We search 13 films with (11-20) faces for an electron affinity of 3.95 eV within 0.10 eV, running LAK in VASP 6.6.1 for one candidate after another. Before these calculations, all structures had been relaxed with PBE. Earlier calculations give the following values of band gap for the candidates.

| candidate | crystal structure | film | band gap (eV) |
|---|---|---|---|
| LiHF2(11-20) | R-3m | 9.1 Å | 8.2 |
| Ga3SbAs2(11-20) | P3m1 | 8.4 Å | 1.2 |
| Al3Ga2As5(11-20) | R3m | 8.1 Å | 1.6 |
| TlBiSe2(11-20) | R-3m | 10.8 Å | 0.4 |
| Al2AsP(11-20) | P3m1 | 7.9 Å | 2.4 |
| Si(11-20) | R-3 | 16.5 Å, H-capped | 0.7 |
| LaLuO3(11-20) | P3m1 | 3.8 Å | 3.3 |
| Al5B5As8P2(11-20) | – | 9 Å, P at the surface | 0.8 |
| AlInP2(11-20) | R3m | 6.1 Å | 1.0 |
| Al2SbAs(11-20) | R3m | 6.3 Å | 0.4 |
| CsRbICl(11-20) | R3m | 5.1 Å | 4.3 |
| B2PN(11-20) | R3m | 8.7 Å | 0.8 |
| BP(11-20) | wurtzite | 14.4 Å | 1.1 |

The choice of candidate follows a trend seen in earlier results for films with (11-20) faces: a larger band gap mostly comes with a smaller electron affinity.

First, CsRbICl(11-20) is calculated, giving an electron affinity of 1.34 eV. That is too low, so a crystal with a smaller band gap comes next: TlBiSe2(11-20), with a band gap of 0.4 eV. It gives 4.18 eV. A straight line through the two latest results suggests a band gap of about 0.7 eV. The next run is for Si(11-20), at 0.7 eV, and gives 3.88 eV. This crystal meets the target of 3.95 eV within tolerance, so the search stops.